The runs below search for the pressure that gives ZrTi5 (P-6m2) a density of 5.594 g/cm³, allowing 0.040 g/cm³ either way. They were done with PBEsol in VASP. The settings covered by the runs are 0, 5, 10 and 20 GPa. No other settings can be checked with this data.

Starting at 0 GPa, the calculation gives 5.198 g/cm³. The value so far is too low. Since pressure raises the density, the next run uses 10 GPa, which gives 5.616 g/cm³.

That lies close enough to the target of 5.594 g/cm³, so no further runs are needed. If one interpolates between the runs, a value of exactly 5.594 g/cm³ corresponds to about 9.47 GPa.